## Matching a wanted band gap within a set of crystals of space group I-4

This search looks among 10 crystals of space group I-4 for one with a band gap of 1.016 eV, within 0.100 eV. Candidates are calculated one by one with PBEsol in VASP. Earlier calculations report the volume per atom for all candidates. The values are collected in the following table.

| candidate | volume per atom (Å³) |
|---|---|
| TlCuSn2P4 | 23.45 |
| In5As4P | 27.65 |
| ZnGaInSe4 | 24.88 |
| YPS4 | 22.06 |
| AlInCuAuTe4 | 29.59 |
| Y2AlGaN4 | 12.76 |
| Cd4SiSnO8 | 14.64 |
| ZrSi5N8 | 10.53 |
| SrZrHfPbO6 | 13.70 |
| Zn4SiSnO8 | 12.37 |

We choose candidates using a trend in earlier results for crystals of space group I-4. In these, the band gap is mostly smaller when the volume per atom is larger.

The search begins with Y2AlGaN4. Its band gap is 2.558 eV. The result is above the target. The next choice is YPS4, with a larger volume per atom of 22.06 Å³. It gives 1.415 eV. By a linear estimate, the target needs a volume per atom of about 25.31 Å³. Among the remaining crystals, ZnGaInSe4 is closest at 24.88 Å³. Its result is 1.113 eV. This crystal is the one we looked for. The search ends here.